# Finding the strain along [010] under uniaxial stress that gives Zn2Al3GaO8 (Cm) the wanted volume per atom

We want to find the strain along [010] under uniaxial stress at which Zn2Al3GaO8 (Cm) has a volume per atom of 10.06 Å³, within 0.01 Å³. The runs are done with PBEsol in VASP. Keep in mind that calculations are available only at 0, +1, +2 and +3 %, so the answer has to be one of these settings.

At +1 %, the first calculation yields 10.09 Å³. So far the result is too high. Recall that stretching a crystal usually gives it more volume. Following that, we try 0 % next and obtain 10.06 Å³. The target is met within the tolerance, and the search is complete.